At which share of Si replaced by Al does the lattice parameter b of CuSiO3 (Pmma) reach 2.8922 Å, to within 0.0009 Å? We answer this with rVV10 calculations in the unnamed code. Only the settings 0, 8.33, 12.5 and 25 % are available for runs.

Our first run is at 0 %. It yields 2.8748 Å. Starting from an extreme setting gave a value that is too low. That leaves settings on one side only, and the next run, with 12.5 %, gives 2.8827 Å. From the last two runs, a linear estimate places the target at about 27.5 %. At 25 %, the nearest available setting, we obtain 2.8924 Å. That is close enough to the target of 2.8922 Å, and the search stops.